Goal: find the biaxial strain in the (0001) plane at which TaN (WC type) has a mean nearest-neighbour distance of 2.2190 Å (±0.0020 Å). All runs used PBEsol in VASP 6.6.1. Runs are only available at -2.4, -1.2, 0, +1.2 and +2.4 %.

A first run at −2.4 % gives 2.1962 Å. Stretching a crystal usually moves its atoms apart. With the current value too low, that points to 0 %, and the run there gives 2.2177 Å. 2.2177 Å at 0 % is close enough to 2.2190 Å. That took two runs.